Among 9 crystals of space group I4/mmm that contain iridium, we look for a density of 12.8 g/cm³, within 0.4 g/cm³. Calculations with PBE in VASP test the candidates one after another.

We already have the mean atomic mass for all candidates:

| candidate | mean atomic mass (u) |
|---|---|
| CsIr2 | 172 |
| Rh3Ir | 125 |
| MgIr2H2 | 82 |
| IrB3 | 56 |
| Pd2Ir | 135 |
| IrSi2Ge2 | 79 |
| NaIr2 | 136 |
| CaIr2S4 | 79 |
| Ir3Bi | 196 |

We can use a trend here. Earlier results for crystals of space group I4/mmm that contain iridium show that the density is mostly higher where the mean atomic mass is higher. This points to the next candidate. We start with Ir3Bi. The result is 19.1 g/cm³. The value is above the target. Next is Rh3Ir, with a lower mean atomic mass of 125 u. It gives 14.7 g/cm³. A straight line through the last two results puts the target at a mean atomic mass of about 94 u. Of those left, MgIr2H2 comes nearest, at 82 u. It gives 11.1 g/cm³. Summary of the search: three runs in total, and no crystal found. Judging by the results and the guiding rule, the wanted mean atomic mass lies between 82 u and 125 u. No untried candidate has a value in this interval. Nearest was MgIr2H2, with 11.1 g/cm³.